I search 11 crystals of two elements for a density of 4.349 g/cm³ ± 0.200 g/cm³, calculating one candidate after another with PET-MAD-S 1.6 in UPET 0.3.1. For guidance, here is the mean atomic mass of each candidate, known beforehand.

| candidate | structure | mean atomic mass (u) |
|---|---|---|
| Ge7Pb3 | Cm | 113.0 |
| BaB6 | Pm-3m | 28.9 |
| YAl2 | cubic Laves | 47.6 |
| LiGa | Fd-3m | 38.3 |
| Ta2N | I4_1/amd | 125.3 |
| AlN | rock salt | 20.5 |
| BaSi6 | Cmcm | 43.7 |
| Y2O3 | Ia-3 | 45.2 |
| Ge5Sn3 | R3m | 89.9 |
| Si5Ge | I-4m2 | 35.5 |
| Nb2Mo3 | I4/mmm | 94.7 |

I rely on a trend from earlier results for crystals of two elements: those whose mean atomic mass is higher mostly have a density that is higher.

The search begins with Ta2N, with a density of 15.574 g/cm³. Too high. I pick AlN, with a lower mean atomic mass of 20.5 u, and get 4.132 g/cm³. A linear estimate places the target at about 22.5 u in mean atomic mass. Among the remaining crystals, BaB6 (28.9 u) is nearest. Its result is 4.313 g/cm³. This crystal fits the requirement. Search complete.